For Ga3InB4O12 (R32), the aim was to find the biaxial strain in the (0001) plane at which the band gap reaches 4.17 eV, to within 0.01 eV. The calculations were made with HSE06@PBE in GPAW. All structures had first been relaxed with PBE, and the calculations were made on those. As it stands, we can compute results at -2.4, -1.6, -0.8 and 0 % and at no other settings.

The calculation at 0 %, the first of the series, gave 4.08 eV. −1.6 % was tried next, because the first run, made at the end of the range of settings, gave a value that was too low and left candidates on one side only. It gave 4.24 eV. On a straight line through the two latest runs, the target falls at about −0.90 %. The run at −0.8 %, the closest available, gave 4.17 eV. As this is within the tolerance, no further runs were needed. The search took three runs in total.

For completeness, the table below gives every run, in the order in which it was carried out.

```
strain (%)  band gap (eV)
0                    4.08
−1.6                 4.24
−0.8                 4.17
```